Which of 15 crystals that contain silicon has a mean nearest-neighbour distance of 2.543 Å, within 0.020 Å? I calculate the mean nearest-neighbour distance with GFN1-xTB in tblite, one candidate at a time.

The mean atomic mass of all candidates is known beforehand. It is given in the following table.

| candidate | mean atomic mass (u) |
|---|---|
| SiGe (Pm) | 50 |
| ZnCo3Si5 (P3m1) | 43 |
| Si3Ge3Sn4 (R3m) | 78 |
| Si2Ge5C3 (R3m) | 46 |
| TaSi8SnC10 (R3m) | 32 |
| Si5Sn3 (P-4m2) | 62 |
| Si5Ge3 (Pm) | 45 |
| SiGe7Sn2 (Imm2) | 77 |
| TaSi5Ge3C3 (P3m1) | 48 |
| TaSi3Ge3C (P3m1) | 62 |
| TaSi7C8 (P3m1) | 30 |
| SiGeSn (Imm2) | 73 |
| SiGe (P1) | 50 |
| Si5Ge6Sn (P3m1) | 58 |
| Si4PbC5 (P3m1) | 38 |

The choice follows what earlier results show for crystals that contain silicon, namely that the mean nearest-neighbour distance tends to rise with the mean atomic mass.

The search begins with SiGe (Pm). Its mean nearest-neighbour distance is 2.446 Å.

Below the target. A crystal with a higher mean atomic mass comes next, Si5Ge6Sn with 58 u, giving 2.467 Å.

The result is below the target. Next is Si5Sn3, with a higher mean atomic mass of 62 u, which gives 2.529 Å.

The result lies within the tolerance, so this crystal is the one sought.